This section reports on a search for the shear strain between [11-20] and [1-100] at which Li2MoGeO6 (R-3) attains a minimum direct gap of 4.36 eV, with a tolerance of 0.01 eV. All runs use HSE06@PBE in GPAW. The geometries were not relaxed in the present calculations. They had been relaxed earlier with PBEsol. Calculations can be carried out only at the following settings: 0, +1.5, +3 and +4.5 %.

The initial run was made at 0 % and produced 4.39 eV.

The first run used the setting at one end of the range, and its value came out too high. That leaves only the settings on one side, so +1.5 % is tried next. It gives 4.36 eV.

This value agrees with the target of 4.36 eV within the tolerance, and the search ends here.